Calculations with PBEsol in VASP 6.6.1 are used to find the share of S replaced by Se that brings the density of Na3BS3 (C2/c) to 3.260 g/cm³, within 0.060 g/cm³. Calculations can be done at 0, 33.3, 66.7, 83.3 and 100 % and at no other setting.

The search begins at 83.3 %, with a result of 3.051 g/cm³.

Too low as it stands, the result leaves the direction open, so a second run is made at 66.7 %, giving 2.859 g/cm³.

The last step went the wrong way, so the next run is at 100 %, on the other side. It gives 3.246 g/cm³.

This is within the tolerance, and the search ends.